## Exercise: setting the Fermi velocity of Rb (bcc) by changing the pressure

Using AM05 in VASP 6.6.1, we search for the pressure at which the Fermi velocity of Rb (bcc) equals 6.17 ×10⁵ m/s within 0.09 ×10⁵ m/s. The available runs cover 0, 1.5, 3, 4.5 and 6 GPa, and no other settings.

We start at 1.5 GPa and get 6.77 ×10⁵ m/s. The value lies above the target, and one run alone does not show the direction. So we also calculate at 0 GPa and get 7.43 ×10⁵ m/s.

A straight line through the last two runs reaches the target at about 2.9 GPa. The nearest available setting is 3 GPa, which gives 6.12 ×10⁵ m/s. This lies within the tolerance of the target, so no further runs are needed.